**Identification of a crystal with a specified density among crystals of space group Im-3m**

The following question is considered: which of 12 crystals of space group Im-3m has a density of 12.8 g/cm³, within 0.4 g/cm³? The density is obtained with PBE in VASP, one candidate after another. The candidates are listed below together with their mean atomic mass, which is already known.

| candidate | mean atomic mass (u) |
|---|---|
| NaY4Tl3 | 124.0 |
| Na6S | 24.3 |
| Ge3S | 62.5 |
| Al4As | 36.6 |
| MnIn3 | 99.8 |
| Fe5Co3 | 57.0 |
| CaF7 | 21.6 |
| Zr3Al | 75.2 |
| CdF4 | 37.7 |
| AgOs4 | 173.8 |
| Hf3B5 | 73.7 |
| Hf4N | 145.6 |

The choice is guided by a trend seen in earlier results for crystals of space group Im-3m: among them, a higher mean atomic mass mostly goes with a higher density.

The calculation is first performed for Al4As, yielding a density of 2.8 g/cm³. To raise the result, a crystal with a higher mean atomic mass is required, and Hf4N, with 145.6 u, is selected. It gives 13.0 g/cm³. With this, the crystal that was sought has been found.